**Choosing among crystals that contain germanium to match a set volume per atom**

The aim is to find a crystal among 10 crystals that contain germanium whose volume per atom is 16.6 Å³, accurate to 0.6 Å³. Candidates are run one at a time with PET-OMAD-S in UPET 0.3.1.

For every candidate, the mean atomic mass is known in advance and is listed below.

```
candidate           mean atomic mass (u)
GeSn2C2 (R3m)                       66.8
Ge5SnN8 (Pm)                        42.4
Si4GeSn2PbC4 (Cm)                   56.5
GePb3 (P2/m)                       173.6
TiMoGe2 (P-6m2)                     72.3
La2AgPtGe2 (P-6m2)                 121.0
Si7GeC8 (P3m1)                      22.8
Si2GeC (Cm)                         35.2
Pd3Pt5Si4Ge4 (Cm)                  106.1
Si5Ge3Sn4 (Cm)                      69.4
```

Previous results for crystals that contain germanium point to a trend: a higher mean atomic mass mostly comes with a larger volume per atom. The search follows this trend.

1. For Si7GeC8, the first candidate, the calculated volume per atom is 10.5 Å³.
2. The value falls short of the target, which points to a higher mean atomic mass. The next candidate is Si5Ge3Sn4, with 69.4 u, giving 27.4 Å³.
3. The last two results, taken on a straight line, reach the target at a mean atomic mass of approximately 39.6 u. The candidate closest to this value is Ge5SnN8 (42.4 u), for which the result is 13.0 Å³.
4. The linear estimate from the last two results is a mean atomic mass of about 49.2 u. The closest remaining candidate is Si4GeSn2PbC4, at 56.5 u, which gives 16.9 Å³.

This crystal is the one sought, which ends the search after four runs.